# Finding a given mean nearest-neighbour distance among crystals of space group P3m1

We look for a mean nearest-neighbour distance of 2.27 Å, within 0.02 Å, among 14 crystals of space group P3m1. Each candidate gets its own PET-OMat-S calculation in UPET. The table lists the mean atomic mass of each candidate, which is already known:

| candidate | mean atomic mass (u) |
|---|---|
| EuGeN2 | 63.15 |
| NbMo7N8 | 54.79 |
| MnCrAsP | 53.21 |
| NiPt2Rh | 137.94 |
| YScGaN3 | 40.93 |
| ZrHfTi2Mo8 | 94.42 |
| In2AsN | 79.64 |
| Zr2Hf2NbVN6 | 63.94 |
| TiRu2MoN4 | 50.25 |
| Ge4SnPb | 102.74 |
| Mo3GeSnC3 | 64.40 |
| Co3Ni4Ge4 | 63.83 |
| Cd5HgS6 | 79.58 |
| CoNi4Cu2Pt | 76.98 |

Earlier work on crystals of space group P3m1 links mean atomic mass to mean nearest-neighbour distance. A higher mean atomic mass mostly comes with a larger mean nearest-neighbour distance. The choice of candidates follows this.

1. MnCrAsP is calculated first and gives 2.40 Å.
2. This is too high. The next candidate should have a lower mean atomic mass. YScGaN3, at 40.93 u, gives 2.26 Å.

Its result lies within the tolerance of the target value, 2.27 Å. This crystal is the one sought.